The question here is which of 12 crystals that contain aluminium reaches a formation energy of -0.1665 eV/atom, give or take 0.0400 eV/atom. We calculated the formation energy one candidate at a time, using PBEsol in VASP. Earlier calculations give us the mean nearest-neighbour distance of each candidate, listed in the following table.

| candidate | structure | mean nearest-neighbour distance (Å) |
|---|---|---|
| SrAl2Ga2 | Imm2 | 2.7262 |
| Al3As2P | Cm | 2.4065 |
| Al4AsP3 | R-3m | 2.5165 |
| Hf8AlGe3 | P422 | 2.7431 |
| Sc3AlIn2N6 | C2/m | 2.1797 |
| Ti2Al6Mo | C222 | 2.6492 |
| Al3Ir | Pmm2 | 2.6517 |
| AlGa2In2As5 | R3m | 2.4880 |
| Ti2AlB6 | R-3m | 1.9371 |
| AlNiAg | I4mm | 2.5059 |
| Al4CO4 | Cmc2_1 | 1.8060 |
| Al4GaInP6 | C222 | 2.3785 |

Earlier results for crystals that contain aluminium show that those with a larger mean nearest-neighbour distance mostly have a higher formation energy. We used this to guide which candidate to try.

First we calculated Al4AsP3: -0.3356 eV/atom. This is too low, so next we tried a crystal with a larger mean nearest-neighbour distance: Ti2Al6Mo, whose mean nearest-neighbour distance is 2.6492 Å. It gives -0.1544 eV/atom. Since this is within the tolerance of the target, we can stop here.